## Density of ZnGeO3 (R3c) as a function of share of Ge replaced by Si

At which share of Ge replaced by Si does the density of ZnGeO3 (R3c) reach 6.55 g/cm³, within 0.06 g/cm³? This is determined by calculations with rigid-ion Morse in LAMMPS 22 Jul 2025. No settings other than 0, 25, 75 and 100 % were considered in the calculations.

First, a run at 75 % is performed, giving 5.65 g/cm³. As the value is too low and a single run gives no direction, a further run at 0 % is required. It gives 6.54 g/cm³. This value lies within the tolerance, so the search was concluded after two runs.